Selecting from crystals of three elements by minimum direct gap

This search covers 10 crystals of three elements and targets a minimum direct gap of 1.9 eV within 0.2 eV. The minimum direct gap is calculated for each candidate in turn, with HSE06@PBE in GPAW. All structures had been relaxed with r2SCAN before these calculations. The mean atomic mass is already known for each candidate and is listed below.

```
candidate         structure  mean atomic mass (u)
ZnBe2Br6               C222                  62.5
BeSiN2               Pna2_1                  16.3
BaSnO3     cubic perovskite                  60.8
Ba2CdN2              I4/mmm                  83.0
WPb3O6                Fm-3m                  90.1
Rb2PtC2               P-3m1                  78.0
Ta2Nb4O15                Cm                  46.4
ZrSi3O8                Fmm2                  25.3
SrCO3                  R-3c                  29.5
MgGeN2                 R-3m                  31.2
```

We are guided by a trend from earlier results for crystals of three elements: a higher mean atomic mass mostly comes with a smaller minimum direct gap. The first candidate is MgGeN2, with a minimum direct gap of 4.2 eV. The result is above the target. Next is BaSnO3, with a higher mean atomic mass of 60.8 u, giving 2.9 eV. The last two results point, on a straight line, to a mean atomic mass of about 83.6 u. The nearest remaining crystal is Ba2CdN2, with 83.0 u, giving 1.2 eV. By a linear estimate the target lies at a mean atomic mass of about 73.9 u. Rb2PtC2 (78.0 u) is the nearest candidate left and gives 1.9 eV. This crystal fits the search, and no further candidates need to be checked.